### Picking out a crystal of wanted minimum direct gap from crystals that contain lutetium

Using VASP with r2SCAN, we calculate the minimum direct gap of 14 crystals that contain lutetium one at a time, until one reaches 4.84 eV within 0.10 eV. Geometries were relaxed with PBE before the runs reported here.

Known values of mean atomic mass for all candidates:

| candidate | structure | mean atomic mass (u) |
|---|---|---|
| LaLuTl2S4 | C2/m | 106.36 |
| Rb2LaLuS4 | C2/m | 76.63 |
| La3LuO6 | P3m1 | 68.77 |
| LuScAl2O6 | R32 | 36.99 |
| LuScAl2O6 | P-3m1 | 36.99 |
| LuTa2AlO8 | P2 | 57.65 |
| LuAgPF | R3m | 83.20 |
| LuTlSeS | R3m | 122.60 |
| Lu2O3 | Ia-3 | 79.59 |
| LaLuAl2O6 | I-42m | 46.38 |
| LuYAl2O6 | I-42m | 41.38 |
| La2LuScO6 | P3m1 | 59.37 |
| LuYSc2O6 | Pm | 44.98 |
| Lu4ZrSe4O4 | C2/m | 90.08 |

Guiding the search is a trend seen earlier in crystals that contain lutetium, whose members with a higher mean atomic mass mostly show a smaller minimum direct gap. The first candidate is LuTa2AlO8, with a minimum direct gap of 4.34 eV. The value lies below the target. Next is LaLuAl2O6, whose mean atomic mass of 46.38 u is lower, and it gives 4.40 eV. With the result too low, we turn to LuScAl2O6 (P-3m1), which has a lower mean atomic mass (36.99 u). Result: 4.87 eV. Here the search ends, since this is the crystal that was looked for.